I had 10 crystals that contain magnesium and wanted one with an effective electron mass of 0.377 mₑ, give or take 0.030 mₑ. Using PBE+U in VASP, I calculated the effective electron mass for one candidate after another. Earlier calculations already give the band gap of each candidate, and I have collected them in the table below.

```
candidate,structure,band gap (eV)
Mg2SiGeO6,R3,4.3
MgPbS2,P3m1,1.2
Mg2TiSiO6,R3,3.6
BaMgZrTiO6,F-43m,1.3
MgPb2SeS2,P3m1,0.6
MgZnO2,P-6m2,1.8
Mg2SiSnO6,R3,3.4
MgMnSe2,P-4m2,2.4
MgF2,rutile,6.9
Mg2ZrSiO6,R3,4.7
```

To pick the next candidate, I leaned on a pattern seen in earlier results for crystals that contain magnesium: where the band gap is larger, the effective electron mass is mostly larger as well.

1. First up is BaMgZrTiO6, with an effective electron mass of 0.341 mₑ.
2. The result is below the target, so I picked MgZnO2, whose band gap is larger at 1.8 eV. It gives 0.260 mₑ.
3. The result for MgZnO2 moved away from the target, against the rule of thumb, so the band gap is not all that counts. I carried on with the search. Falling short of the target, I turned to a crystal with a larger band gap, MgMnSe2 at 2.4 eV. It gives 0.220 mₑ.
4. Against the rule of thumb, the result for MgMnSe2 drifted away from the target. The band gap alone does not decide, and I went on. Falling short of the target, I turned to a crystal with a larger band gap, Mg2SiSnO6 at 3.4 eV. It gives 0.367 mₑ.

So this is the crystal the search was meant to find.